Sought among 11 crystals of space group P3m1: a mean nearest-neighbour distance of 2.6858 Å, within 0.0200 Å. Candidates are calculated one at a time with r2SCAN in VASP 6.6.1.

Mean atomic mass, already known, for each candidate:

```json
[
  {"candidate": "Mn2Cd4Se3S3", "mean atomic mass (u)": 74},
  {"candidate": "ZrHfGeO6", "mean atomic mass (u)": 49},
  {"candidate": "MgCdSe2", "mean atomic mass (u)": 74},
  {"candidate": "WMo", "mean atomic mass (u)": 140},
  {"candidate": "AlIn2SbAs2", "mean atomic mass (u)": 88},
  {"candidate": "GaAl3N4", "mean atomic mass (u)": 26},
  {"candidate": "Ga4SbN3", "mean atomic mass (u)": 55},
  {"candidate": "Lu2YSc3O9", "mean atomic mass (u)": 48},
  {"candidate": "AlIn3As3N", "mean atomic mass (u)": 76},
  {"candidate": "VMoP2", "mean atomic mass (u)": 52},
  {"candidate": "Al5GaSb6", "mean atomic mass (u)": 78}
]
```

Among crystals of space group P3m1, those with a higher mean atomic mass have mostly had a larger mean nearest-neighbour distance in earlier results, which guides the search.

1. Starting with Ga4SbN3: mean nearest-neighbour distance 2.0470 Å.
2. Since the result falls short, the next pick has a higher mean atomic mass: WMo at 140 u, yielding 2.7094 Å.
3. Above the target, so a lower mean atomic mass is tried next. Al5GaSb6, at 78 u, gives 2.6719 Å.

This crystal is the one looked for, and the search ends here.